At what biaxial strain in the (0001) plane does the strain normal to the plane of Ti3Co3Si2Ge (P-6) reach −1.275 %, within 0.200 %? Calculations with PBE in VASP were used to find out. Calculations are available only at the following settings: -2, -1, +1 and +2 %.

At +2 %, the starting point, the result is −2.501 %. The value so far is too low. Since a crystal that is stretched in a plane usually gets thinner across it, the next setting to try is −1 %, which gives 0.997 %. A straight line through the last two runs reaches the target at about +0.9 %. The nearest available setting is +1 %, which gives −1.167 %. That meets the target within the tolerance, which ends the search after three runs.